**Search over share of Si replaced by Ge for a chosen mean nearest-neighbour distance of Si (diamond)**

Calculations with PET-OMat-S in UPET 0.3.1 were used to find at which share of Si replaced by Ge the mean nearest-neighbour distance of Si (diamond) came to 2.43 Å, within 0.01 Å. Calculations could be carried out only at 0, 25, 50, 87.5 and 100 %.

The search began at 0 %, where the calculation gave 2.37 Å. The value from the first run was too low, and that run had already used a setting at the limit of the range. This left settings on one side only. The run with 50 % gave 2.42 Å. With this value inside the tolerance, the search was complete after two runs.